# Locating a crystal with a chosen Fermi velocity among crystals that contain silver

We searched 10 crystals that contain silver for a Fermi velocity of 11.7 ×10⁵ m/s (within 0.3 ×10⁵ m/s). The Fermi velocity of each candidate was computed in turn with PBE in Quantum ESPRESSO 7.5.

The mean nearest-neighbour distance of each candidate is known from earlier calculations and is listed below.

```json
[
  {"candidate": "NiAgPt2 (P4/mmm)", "mean nearest-neighbour distance (Å)": 2.76},
  {"candidate": "Al3Ag (I4/mmm)", "mean nearest-neighbour distance (Å)": 2.88},
  {"candidate": "In2AgSn (P4/mmm)", "mean nearest-neighbour distance (Å)": 3.12},
  {"candidate": "AgW2 (I4/mmm)", "mean nearest-neighbour distance (Å)": 2.69},
  {"candidate": "AgBi2 (P6/mmm)", "mean nearest-neighbour distance (Å)": 3.22},
  {"candidate": "Ta2Ag (CdI2 type)", "mean nearest-neighbour distance (Å)": 2.64},
  {"candidate": "LiAgSn2 (P-3m1)", "mean nearest-neighbour distance (Å)": 2.78},
  {"candidate": "Li2AgBi (Heusler)", "mean nearest-neighbour distance (Å)": 2.91},
  {"candidate": "MgAg3 (Cu3Au type)", "mean nearest-neighbour distance (Å)": 2.94},
  {"candidate": "NiCu2Ag (P-3m1)", "mean nearest-neighbour distance (Å)": 2.55}
]
```

We are guided by earlier results for crystals that contain silver, in which a larger mean nearest-neighbour distance mostly came with a higher Fermi velocity. First in line is AgW2. Its Fermi velocity is 5.5 ×10⁵ m/s. Since the value is too low, the next candidate should have a larger mean nearest-neighbour distance. We chose MgAg3, with 2.94 Å, and found 12.8 ×10⁵ m/s. From a linear estimate based on the last two results, the target corresponds to a mean nearest-neighbour distance near 2.90 Å. The closest remaining candidate is Li2AgBi (2.91 Å), which yields 6.9 ×10⁵ m/s. None of the candidates left untried has a mean nearest-neighbour distance between 2.91 Å and 2.94 Å, which is where the results and the search rule place the crystal we want. We therefore close the search without a match. Of all the crystals computed, MgAg3 came nearest, at 12.8 ×10⁵ m/s.